The aim was an elastic constant C11 of 223.36 GPa for Ca3BN3 (P4/mmm), within 2.00 GPa, by adjusting the biaxial strain in the (001) plane. All runs were PBEsol calculations in Quantum ESPRESSO 7.5. The set-up only allows runs at -3.6, -2.4, -1.2 and 0 %, so I can't check any intermediate values.

The first run, at 0 %, gave 175.14 GPa. The first run used a setting at one end of the range, and its result was too low. That leaves only the settings on one side, so I tried −1.2 % next, which gave 190.67 GPa. Going by a straight line through the two most recent runs, the target should lie near −3.7 %. I used the nearest available setting, −3.6 %, which gave 222.94 GPa. That falls within the tolerance, so no further runs were needed.